# Which crystal fits? A target elastic constant C12 among crystals with the half-Heusler structure

We search 13 crystals with the half-Heusler structure for an elastic constant C12 of 48.03 GPa, within 4.00 GPa. Each candidate needs its own calculation. These use PET-MAD-S 1.6 in UPET. We start from known values. The table shows the mean nearest-neighbour distance of each candidate, taken from earlier calculations.

```
candidate  mean nearest-neighbour distance (Å)
InAuPd                                    2.72
LiZnP                                     2.47
TiPdSn                                    2.67
ZrPtGe                                    2.67
HfPtGe                                    2.65
HfPtSi                                    2.63
YCdPd                                     2.87
InIrBi                                    2.82
AlCuRu                                    2.44
YPdBi                                     2.89
LiMgHg                                    2.73
InAgAu                                    2.79
InAgSn                                    2.93
```

We know something about crystals with the half-Heusler structure from earlier results. When their mean nearest-neighbour distance rises, their elastic constant C12 mostly falls. So a candidate with a larger mean nearest-neighbour distance likely has a lower elastic constant C12. InAuPd is calculated first. Its elastic constant C12 is 110.55 GPa. This is too high. So we pick a crystal with a larger mean nearest-neighbour distance: InAgSn, with 2.93 Å. It gives 48.37 GPa. The value agrees with 48.03 GPa within the tolerance. So this crystal is the one we wanted.